Here we're looking for the pressure that gives Al3Cu2Ir (Fmm2) a density of 7.85 g/cm³, within 0.02 g/cm³. The calculations are done with revPBE in SIESTA. Keep in mind that the choices are 0, 1.5, 3 and 6 GPa. We can't do a run at any other setting.

The first run, at 6 GPa, gives 8.08 g/cm³. The value so far is too high, and we know that pressure raises the density. That points us to 1.5 GPa, which gives 7.84 g/cm³. That's within the tolerance of the target, so we can stop here. To hit 7.85 g/cm³ exactly, interpolation between the runs suggests about 1.69 GPa.